**Matching a target surface energy within a set of films that contain silicon**

Our question is which of 14 films that contain silicon has a surface energy of 2.122 J/m², allowing a tolerance of 0.060 J/m². We calculate the surface energy with PBEsol in GPAW, one candidate after another. The mean nearest-neighbour distance of each candidate is already known from earlier calculations, and the table below lists it.

| candidate | crystal structure | film | mean nearest-neighbour distance (Å) |
|---|---|---|---|
| CoNiSiGe(100) | P2_1 | 4.5 Å | 2.3292 |
| HfSi2(100) | Cmcm | 7.3 Å | 2.5061 |
| TiSiO4(010) | Cmmm | 12.6 Å | 1.8120 |
| Ta2NbSi2Ge4(001) | C222 | 6.7 Å | 2.6325 |
| NiSi(100) | Pmmn | 5.9 Å | 2.2956 |
| NbW2Si6(001) | Fmmm | 6.8 Å | 2.5542 |
| Si2Ge3C(11-20) | P3m1 | 3.7 Å | 2.0924 |
| Si5Ge2C3(100) | C2 | 11.4 Å | 2.0133 |
| Si3Ge2C(100) | Imm2 | 7.2 Å | 2.0282 |
| Ta3Si2Ge4(001) | C2 | 20.0 Å | 2.5994 |
| W3Si5Ge(010) | Fmm2 | 13.7 Å | 2.5443 |
| W2MoSi6(100) | C2/m | 3.9 Å | 2.5006 |
| ZrTiSi4(001) | P2/c | 8.5 Å | 2.5198 |
| TiIrSi2(010) | Pmc2_1 | 4.6 Å | 2.4233 |

For films that contain silicon, earlier results suggest that a larger mean nearest-neighbour distance usually goes together with a higher surface energy. This gives us a useful hint about which candidate to try next.

We begin with TiSiO4(010), whose surface energy comes out as 1.052 J/m². The result is too low. Following our rule, we turn to NiSi(100), which has a larger mean nearest-neighbour distance of 2.2956 Å, and obtain 1.795 J/m². A linear estimate from the last two results gives a mean nearest-neighbour distance of about 2.5084 Å. The closest remaining candidate is HfSi2(100), at 2.5061 Å. The result is 2.148 J/m². That is close enough to 2.122 J/m², which makes this crystal the one we wanted. We needed three runs to find it.